The aim of this series is to determine at which biaxial strain in the (0001) plane the volume per atom of Li6BiSb (R-3m) reaches 18.08 Å³, within 0.03 Å³. Calculations with PBEsol in VASP 6.6.1 are used to answer this. Runs are possible at -0.5, 0, +0.5 and +1 % and at no other settings.

The initial run was made at 0 % and produced 17.71 Å³.

The value obtained so far is too low. Since stretching a crystal usually gives it more volume, the next run was made at +1 %, which gives 18.06 Å³.

This lies within the tolerance of the target, and the search is concluded after two runs.